**Finding the strain along [001] under uniaxial stress that gives CdTe (rock salt) a chosen volume per atom**

The goal is to find the strain along [001] under uniaxial stress that gives CdTe (rock salt) a volume per atom of 28.242 Å³, within 0.020 Å³. Calculations with rMS-RPBEl in VASP are used for this. Results can be computed for -0.8, 0, +0.8 and +1.6 %, but not for any other setting.

At 0 %, the first run gives 28.142 Å³.

So far the result is too low. Since stretching a crystal usually gives it more volume, the next setting should be +1.6 %. The run with +1.6 % gives 28.347 Å³.

The last two runs define a straight line. This line reaches the target at roughly +0.78 %. The run at the nearest setting, +0.8 %, gives 28.243 Å³.

The target of 28.242 Å³ is met within the tolerance. The search took three runs.

All runs are collected in the following table. They appear in the order in which they were done.

```
strain (%)  volume per atom (Å³)
0                         28.142
1.6                       28.347
0.8                       28.243
```